Task: find the strain along [111] under uniaxial stress at which the minimum direct gap of TiNiGe (half-Heusler) reaches 1.70 eV within 0.01 eV, using HSE06 calculations in the unnamed code. The search is restricted to the settings 0, +0.8, +1.6 and +2.4 %.

The first run, at +1.6 %, gives 1.75 eV. This is too high. To find the direction, a second run at +2.4 % gives 1.69 eV.

This meets the target: +2.4 % gives 1.69 eV, after two runs. Exactly 1.70 eV would need about +2.267 %, by interpolation between runs.